Biaxial strain in the (0001) plane required for a target mean nearest-neighbour distance of SiGe (R-3m)

Calculations with PBEsol in Quantum ESPRESSO determine the biaxial strain in the (0001) plane at which the mean nearest-neighbour distance of SiGe (R-3m) comes to 2.402 Å, within 0.001 Å. Runs can be performed at -0.75, 0, +0.75 and +1.5 % and at no other setting.

A first run at 0 % yields 2.391 Å.

The current value is too low. It is known that stretching a crystal usually moves its atoms apart, so the search moves to +0.75 % and obtains 2.398 Å.

A straight line through the last two runs reaches the target at about +1.18 %. The nearest available setting, +1.5 %, gives 2.402 Å.

This meets the target within the tolerance, and no further runs are needed.

The runs are given below in the sequence in which they were performed.

| strain (%) | mean nearest-neighbour distance (Å) |
|---|---|
| 0 | 2.391 |
| 0.75 | 2.398 |
| 1.5 | 2.402 |